Which of these 14 films that contain zinc has an ionisation energy of 8.3 eV, within 0.1 eV? We calculate the ionisation energy with PBE in GPAW, one candidate at a time.

Before starting, it helps to look at what is already known. The band gap of each candidate has been calculated before and is given below.

\begin{tabular}{lrrr}
\hline
candidate & crystal structure & film & band gap (eV) \\
\hline
ZnCdHg2S4(010) & Cm & 4.1 Å & 1.7 \\
Zn2Hg2SeS3(11-20) & P3m1 & 8.2 Å & 1.3 \\
MgZn2CdS4(11-20) & P3m1 & 4.0 Å & 2.9 \\
ZnSiAsP(11-20) & R3m & 3.9 Å & 0.5 \\
Zn3S2O(10-10) & – & 10 Å, O at the surface & 1.6 \\
ZnHgTeSe(11-20) & R3m & 6.6 Å & 1.2 \\
Zn3CdHg2Se6(010) & Cm & 19.0 Å & 0.7 \\
Li2Zn2AsP(11-20) & R3m & 8.3 Å & 1.2 \\
ZnCd2Se3(100) & I-4m2 & 6.4 Å & 1.5 \\
ZnHg2Te2Se(100) & I-4m2 & 9.0 Å & 0.7 \\
ZnHgS2(11-20) & P3m1 & 4.0 Å & 2.2 \\
ZnSiSb2(11-20) & P3m1 & 4.3 Å & 0.8 \\
MgZnTe2(100) & Pmn2\_1 & 4.5 Å & 2.8 \\
ZnF2(110) & rutile & 13.6 Å & 3.0 \\
\hline
\end{tabular}

Earlier results for films that contain zinc suggest a trend: a larger band gap usually comes with a higher ionisation energy. The choice of candidates follows this trend. We start with ZnSiSb2(11-20). Its ionisation energy is 5.1 eV. Too low. We therefore choose ZnF2(110), with a larger band gap of 3.0 eV, and obtain 8.3 eV. That is within the tolerance, so this crystal is the one we wanted.